## A wanted density of states near the Fermi level within a set of crystals that contain ruthenium

The task is to find, among 10 crystals that contain ruthenium, one whose density of states near the Fermi level is 0.634 states/eV per atom to within 0.020 states/eV per atom. Each candidate is calculated in turn with optB86b-vdW in VASP. Keep in mind that the structures were not relaxed with the same method: the relaxation was done with PBEsol.

For every candidate we already know the mean atomic mass, as the following table shows.

\begin{tabular}{lrr}
\hline
candidate & structure & mean atomic mass (u) \\
\hline
SrCaRu2O6 & I-42m & 42.58 \\
RuRe & P3m1 & 143.64 \\
RuSi2 & I4/mmm & 52.41 \\
NiPd2RuGe2 & P-6m2 & 86.31 \\
Sr2HfRuO6 & I4/m & 55.08 \\
TiIrRu2 & P4/mmm & 110.56 \\
Sr2TiRuO6 & I4/m & 42.02 \\
NbAl4Ru5 & P4/m & 70.62 \\
RuRe & R-3m & 143.64 \\
TiAgRu2 & P4/mmm & 89.47 \\
\hline
\end{tabular}

Earlier results for crystals that contain ruthenium show that those with a higher mean atomic mass mostly have a higher density of states near the Fermi level. We use this to guide the choice.

1. For TiAgRu2, our first candidate, the calculation gives 1.161 states/eV per atom.
2. Since we are above the target, we move to a lower mean atomic mass. The candidate is Sr2TiRuO6 (42.02 u), and it gives 0.560 states/eV per atom.
3. The linear estimate gives a mean atomic mass of about 47.86 u. The nearest candidate left is RuSi2, whose mean atomic mass is 52.41 u, and its result is 0.624 states/eV per atom.

That is within the tolerance, so this crystal is the one we wanted.